The goal is to find the biaxial strain in the (0001) plane at which the mean nearest-neighbour distance of ZnCdSe2 (R3m) comes to 2.5099 Å, give or take 0.0020 Å. The tool for this is PBEsol, run in GPAW. The calculations could be run only at 0, +1.5, +3 and +4.5 %.

The search begins at +1.5 %, which gives 2.4985 Å.
So far the value is too low. Physics tells us that stretching a crystal usually moves its atoms apart. That points the search toward +3 %. The run there gives 2.5095 Å.
The value falls within the tolerance. With two runs, the search is complete.